At which pressure does the volume per atom of Ga3AsN2 (R3) come to 14.414 Å³? The tolerance is 0.030 Å³. To answer this, I ran r2SCAN calculations in VASP. The set of possible settings is 0, 1.5, 3 and 4.5 GPa, and no others can be run.

The search begins at 0 GPa. Here the result is 14.751 Å³. So far the result is too high. Since pressure lowers the volume per atom, the next setting should be 1.5 GPa. The run with 1.5 GPa gives 14.575 Å³. Following a straight line through the last two points, the target lies near 2.9 GPa. The next run is therefore at 3 GPa. It gives 14.405 Å³. The result matches 14.414 Å³ within the tolerance. So the search stops after three runs.